**Which share of S replaced by Te gives CaS (rock salt) the wanted mean nearest-neighbour distance**

Problem: at which share of S replaced by Te does the mean nearest-neighbour distance of CaS (rock salt) reach 3.0050 Å, within 0.0200 Å? I answer this with PBEsol calculations in Quantum ESPRESSO. For the calculations, I am limited to 0, 25, 50, 75 and 100 %.

I start at 0 %, which gives 2.8157 Å. I began with the setting at the end of the range. The value there is too low, so the remaining candidates all lie on one side, and I continue with 50 %, which gives 3.0000 Å. With this I have met the target of 3.0050 Å after two runs.